### Crystals that contain tin screened by volume per atom

The task is to find, among 14 crystals that contain tin, one with a volume per atom of 12.47 Å³, within 0.60 Å³. Candidates are calculated one after another with optB88-vdW in SIESTA.

The following table lists the candidates together with their known mean atomic mass.

| candidate | structure | mean atomic mass (u) |
|---|---|---|
| SiSnC2 | R3m | 42.7 |
| GeSn2N4 | Pm | 52.3 |
| CaGeSnPb5O2 | Amm2 | 129.9 |
| Mn3SnC | P-4m2 | 59.1 |
| ReSnSe4 | P2/m | 103.5 |
| Sr3Ti2SnO9 | P4/mmm | 41.4 |
| Li2AuSn | F-43m | 82.4 |
| ZrSnS4 | Imma | 56.4 |
| Ge2Sn3C | P3m1 | 85.6 |
| GeSnSe2 | Cmc2_1 | 87.3 |
| SnS2 | Fd-3m | 60.9 |
| Cd2SnPbP4 | I-4 | 84.3 |
| ZrTiSiSnO8 | P-1 | 34.5 |
| GeSn3O8 | Cm | 46.4 |

We can use a trend from earlier results for crystals that contain tin: those with a higher mean atomic mass mostly show a larger volume per atom. We start with Ge2Sn3C, which gives 24.61 Å³. This is too high, so we move to a crystal with a lower mean atomic mass: ZrTiSiSnO8, with 34.5 u. It gives 11.10 Å³. We next take Sr3Ti2SnO9, whose mean atomic mass of 41.4 u is closest to the linear estimate of 39.7 u from the last two results. It gives 12.78 Å³. This crystal meets the target within the tolerance, and no further candidates need to be checked.